**Finding the share of Sb replaced by As that gives AlGa2InSb4 (Cm) a wanted lattice parameter a**

At which share of Sb replaced by As does AlGa2InSb4 (Cm) have a lattice parameter a of 14.63 Å, within 0.06 Å? We answer this question with PBE calculations in the unnamed plane-wave code. Our runs are limited to the settings 0, 25, 50, 75 and 100 %.

The search starts at 50 %, where the result is 14.29 Å.

The value lies below the target. Since a single run does not tell us the direction, we try 25 % next and obtain 14.61 Å.

The result falls within the tolerance, so no further run is needed.